## Search for a target Young's modulus among crystals of four elements

The search seeks, among 12 crystals of four elements, one with a Young's modulus of 186.6 GPa to within 10.0 GPa, calculating each candidate in turn with PBEsol in VASP. The table lists the volume per atom of each candidate as obtained in earlier calculations.

| candidate | structure | volume per atom (Å³) |
|---|---|---|
| MnCdCoSi | P4mm | 12.9 |
| Mg3Zn2CdO6 | P31m | 12.5 |
| Hf4NbC3N2 | Imm2 | 11.6 |
| LaCN2F | Cmcm | 12.9 |
| Al3SbAsP | Cm | 24.0 |
| Si2GeSnO8 | C2/m | 9.3 |
| K2Be2AsP | P-6m2 | 21.3 |
| Mg2Zn3SeS4 | I-4m2 | 21.1 |
| LaYAl2O6 | Fm-3m | 10.3 |
| BaSn2PbO6 | Amm2 | 14.0 |
| AlGaIn2O4 | P-3m1 | 12.2 |
| Mg3ZnSi4O12 | C2 | 10.9 |

Candidates are selected according to a trend among crystals of four elements: earlier results show that a larger volume per atom mostly goes with a lower Young's modulus.

The first candidate, Mg2Zn3SeS4, gives a Young's modulus of 61.5 GPa. To raise the result, BaSn2PbO6, with a smaller volume per atom of 14.0 Å³, is calculated next: 192.1 GPa. The search ends here, as this crystal fulfils the requirement.